The work function of Al6CuRu2 (C2/m) should come to 3.89 eV, within 0.01 eV. The question is which thickness of a film with (100) faces achieves this. Runs with PBEsol in GPAW are used to find out. Settings are fixed in advance. They are 4.2, 8.4, 12.5 and 16.7 Å, and runs are possible at these only.

The opening run uses 16.7 Å. It yields 3.97 eV.

The first run used the setting at one end of the range. Its value was too high. Only settings on one side remain. The next run uses 8.4 Å. It gives 3.89 eV.

This lies within the tolerance. The search took two runs.